**Searching crystals of space group Amm2 for a given minimum direct gap**

Question: which of 8 crystals of space group Amm2 has a minimum direct gap of 1.610 eV, within 0.060 eV? Minimum direct gap was calculated one candidate at a time with PBEsol in the unnamed code. Known formation energies from earlier calculations, per candidate:

| candidate | formation energy (eV/atom) |
|---|---|
| Al2In2AsP3 | −0.3577 |
| AlGa2InAs4 | −0.2950 |
| BaTi2PbO6 | −2.8014 |
| ZrHf3O8 | −3.5147 |
| ZrHfSn2Pb4O12 | −1.9976 |
| Sr2ZrGeO6 | −2.8195 |
| ZrSnPb2O6 | −1.9927 |
| ZrHfPb2O6 | −2.5458 |

The choice is guided by earlier results for crystals of space group Amm2, where a higher formation energy mostly came with a smaller minimum direct gap.

1. Starting with ZrHfSn2Pb4O12, the minimum direct gap comes out as 2.422 eV.
2. That is above target. Next is Al2In2AsP3, with a higher formation energy of −0.3577 eV/atom. Result: 1.341 eV.
3. Below target, so the next candidate has a lower formation energy: ZrSnPb2O6 at −1.9927 eV/atom. It gives 2.337 eV.

Result after three runs: no hit. Based on the values so far and the search rule, the crystal being sought should have a formation energy between −1.9927 eV/atom and −0.3577 eV/atom, but none of the untried candidates falls in that range. Closest was Al2In2AsP3 at 1.341 eV.